**The mean nearest-neighbour distance we want: a search through crystals of space group Pm-3m**

Which of 13 crystals of space group Pm-3m has a mean nearest-neighbour distance of 3.1107 Å, to within 0.0300 Å? I answer it with SevenNet-0 in SevenNet 0.13.0, one candidate after another.

Each candidate's mean atomic mass, already known beforehand, is in the table below.

\begin{tabular}{lr}
\hline
candidate & mean atomic mass (u) \\
\hline
Ge & 73 \\
Ca3SnS & 54 \\
Fe13Sn3 & 68 \\
Fe13Si3 & 51 \\
Pb4SeS3 & 125 \\
Fe13Ge3 & 59 \\
Ca3GeS & 45 \\
Na3IO & 42 \\
ScRu3C & 72 \\
Sn3PbS4 & 86 \\
Cr4C3N & 32 \\
Zn3SnO & 66 \\
Sn & 119 \\
\hline
\end{tabular}

Among crystals of space group Pm-3m, a higher mean atomic mass mostly goes with a larger mean nearest-neighbour distance, according to earlier results. That guides which candidate I try. Ge goes first, at 2.6932 Å. The value is too low. Next is Sn, with a higher mean atomic mass of 119 u, and it gives 3.0906 Å. This lies within the tolerance, so the search ends with this crystal after two runs.